To locate the share of Zn replaced by Be that brings the density of ZnTe (zinc blende) to 5.1 g/cm³ (tolerance 0.1 g/cm³), we carried out a series of PBEsol calculations with VASP. Calculations are available only at the following settings: 0, 25, 50, 75 and 100 %.

The first setting, 50 %, gives a value of 5.5 g/cm³. This is too high, and since the direction of change is not yet known, a second run was made at 25 %. It gives 5.6 g/cm³.

The previous change moved the value away from the target. A run on the opposite side, at 75 %, yields 5.3 g/cm³. The previous change moved the value toward the target without reaching it. Proceeding further, to 100 %, yields 5.1 g/cm³. The result is within the tolerance, so no further runs were required.